Tuning the lattice parameter a of GaSb (zinc blende) by share of Sb replaced by Bi

The question is at which share of Sb replaced by Bi the lattice parameter a of GaSb (zinc blende) reaches 6.2504 Å, within 0.0100 Å. I answer it with LDA calculations in SIESTA 5.4.2. My calculations are restricted to the settings 0, 25, 50, 75 and 100 %, so I cannot evaluate any value in between.

The first run, at 25 %, gives 6.1345 Å.

With the value below the target and only one run done, I probe at 75 %. The result is 6.2448 Å.

With this the target is met, and I close the search after two runs.